Using UPET with PET-OMat-S, we calculate the shear modulus of one candidate at a time until one of the 13 crystals that contain carbon comes within 4 GPa of 89 GPa. For each candidate, the formation energy is known from previous calculations. We list these values first.

| candidate | structure | formation energy (eV/atom) |
|---|---|---|
| Fe3SnC | Pm-3m | 0.014 |
| Si5Ge2PbC4 | Pmm2 | 0.406 |
| Si3Ge2C | P3m1 | 0.321 |
| TaNbC2 | R-3m | -0.583 |
| ZrTiCrC | P-6m2 | -0.169 |
| TaNbCN | Pmma | -0.816 |
| Zr3Hf2CN4 | I4mm | -1.659 |
| Ti4Nb4C5 | Cm | -0.666 |
| Zr3CN2 | P6_3/mmc | -1.433 |
| Ta3NbC2N2 | P3m1 | -0.397 |
| Hf2Ti4C5 | R-3m | -0.704 |
| NbCr2RuC2 | P4mm | 0.090 |
| NbSi3Ge3C | R3m | 0.327 |

Earlier results for crystals that contain carbon suggest a trend: a higher formation energy usually comes with a lower shear modulus. The choice of candidates follows this trend. For NbSi3Ge3C, our first candidate, the calculation gives 18 GPa. That is too low, so we turn to a crystal with a lower formation energy: Ti4Nb4C5, with -0.666 eV/atom. It gives 97 GPa. Fitting a straight line through the last two points, we aim for a formation energy of about -0.565 eV/atom. That leads us to TaNbC2 (-0.583 eV/atom), which gives 172 GPa. Here the rule of thumb fails: TaNbC2 takes us further from the target. The formation energy alone does not decide the result, but we continue. Since we are above the target, we move to a higher formation energy. The candidate is Si3Ge2C (0.321 eV/atom), and it gives 53 GPa. A linear estimate from the last two results points to a formation energy near 0.048 eV/atom. The closest remaining candidate is Fe3SnC (0.014 eV/atom), which gives 116 GPa. Drawing a straight line through the two latest results, we expect the target at a formation energy of about 0.146 eV/atom. We take NbCr2RuC2, at 0.090 eV/atom, and obtain 88 GPa. This crystal is the one we were looking for, since its result lies within the tolerance of the target.